**Setting the lattice parameter c of ZnSnO3 (R32): a search over pressure**

The question is which pressure brings the lattice parameter c of ZnSnO3 (R32) to 14.19 Å, within 0.02 Å. Calculations with MACE-MPA-0 in MACE answer it. Runs are available only at 0, 2.5, 5 and 7.5 GPa.

Starting at 0 GPa, the calculation gives 14.42 Å. The result so far is too high, and pressure usually shortens the lattice parameters. This points to 5 GPa, which gives 14.24 Å. From a straight line through the two latest results, the target is expected near 6.4 GPa. At 7.5 GPa, the nearest setting available, the result is 14.16 Å. The search ends without a match. Settings 5 GPa and 7.5 GPa are adjacent and bracket the target of 14.19 Å. Neither result is within tolerance. Closest: 7.5 GPa, with 14.16 Å. A straight line between them gives about 6.6 GPa.